Finding a target density among crystals that contain tellurium

Question: which of 13 crystals that contain tellurium reaches a density of 3.251 g/cm³, within 0.200 g/cm³? Candidates are taken one by one and calculated with rVV10 in VASP 6.6.1. Below, the candidates are listed with their known mean atomic masses.

\begin{tabular}{lr}
\hline
candidate & mean atomic mass (u) \\
\hline
WSnTeS3 (P2\_1/m) & 87.7 \\
As2TeH4C (P2\_1/c) & 36.7 \\
W2Te3S (Cm) & 130.4 \\
InSbTe2Se (R3m) & 114.2 \\
AlBTeC (P3m1) & 44.4 \\
InBiTe3 (R3m) & 141.3 \\
SnTe (Pnma) & 123.2 \\
Si2Te (Cmcm) & 61.3 \\
Ga2TeSe (Pm) & 86.5 \\
Mo4Te7Se (P3m1) & 113.0 \\
WTeSe (P-3m1) & 130.1 \\
ZrSn3Te8 (P-3m1) & 122.3 \\
AsTeS2 (P1) & 66.7 \\
\hline
\end{tabular}

Among crystals that contain tellurium, a higher mean atomic mass has mostly gone with a higher density in earlier results. The search uses this to pick candidates. Candidate 1 is Si2Te. The calculation gives 3.839 g/cm³. Too high, so a lower mean atomic mass is wanted next. AlBTeC, with 44.4 u, gives 4.641 g/cm³. AlBTeC does not follow the rule of thumb: its result is further from the target. Other factors besides mean atomic mass play a part, so we go on. Since the value lies above the target, we take As2TeH4C, whose mean atomic mass is lower at 36.7 u. Its result is 3.228 g/cm³. That matches the target 3.251 g/cm³ within the tolerance, and the search ends after three runs.